Question: which biaxial strain in the (100) plane gives TaNb3C2N2 (Pmm2) a density of 9.95 g/cm³, within 0.02 g/cm³? It is answered by runs with PBE in VASP. The setting must be one of -2.25, -1.5, -0.75 and 0 %, as no other runs are possible.

The first run, at 0 %, gives 9.70 g/cm³.

Next step: -0.75 %, chosen because the value is too low and stretching a crystal usually lowers its density. This run gives 9.80 g/cm³.

Since the last step helped but fell short, -1.5 % comes next. It gives 9.89 g/cm³.

By a linear estimate from the last two runs, the target lies near -2.00 %. The closest setting available, -2.25 %, gives 9.99 g/cm³.

Conclusion: no setting meets the target. -2.25 % and -1.5 % are neighbours, and the target of 9.95 g/cm³ falls between their results without either coming within the tolerance. Closest is -2.25 % at 9.99 g/cm³, and linear interpolation puts the target near -1.95 %.

Below is a summary of all runs, kept in the order in which they were performed.

| strain (%) | density (g/cm³) |
|---|---|
| 0 | 9.70 |
| -0.75 | 9.80 |
| -1.5 | 9.89 |
| -2.25 | 9.99 |